## Screening of crystals that contain tantalum for a target formation energy

Among 13 crystals that contain tantalum, a crystal with a formation energy of −0.52 eV/atom ± 0.10 eV/atom is sought. Candidates are calculated one by one with r2SCAN in VASP 6.6.1. The mean nearest-neighbour distance of each candidate, known from earlier calculations, is listed below.

```
candidate           mean nearest-neighbour distance (Å)
Ca2TaInO6 (I4/m)                                   2.09
HfTaWC3 (I4mm)                                     2.22
LiTaTeO6 (Imma)                                    1.99
TaAg (Cmmm)                                        2.74
TiTaCo3Ru3 (P-4m2)                                 2.62
YTaCu8Ag2 (R3m)                                    2.56
Ta2Al5Ag (P4/mmm)                                  2.75
TiTaSi2 (Pmm2)                                     2.66
Ta6RhIr (Pm-3)                                     2.65
TiTa3C4 (C2/m)                                     2.20
HfTaN (P4/nmm)                                     2.19
LaTaO4 (P2_1/c)                                    2.03
RbTaBr3 (P6_3/mmc)                                 2.87
```

Among crystals that contain tantalum, a larger mean nearest-neighbour distance mostly goes with a higher formation energy, according to earlier results. The choice of the next candidate follows this trend.

The first candidate is TiTaCo3Ru3. Its formation energy comes out as −0.13 eV/atom. Above target, so the next choice is YTaCu8Ag2, with a smaller mean nearest-neighbour distance of 2.56 Å. It yields −0.06 eV/atom. Contrary to the rule, YTaCu8Ag2 lies further from the target than the previous candidate, so the mean nearest-neighbour distance does not determine the result alone. Since the result exceeds the target, the search turns to HfTaWC3, whose mean nearest-neighbour distance is smaller, at 2.22 Å. Its result is −0.56 eV/atom. This meets the target within the tolerance, and the search among the crystals ends here.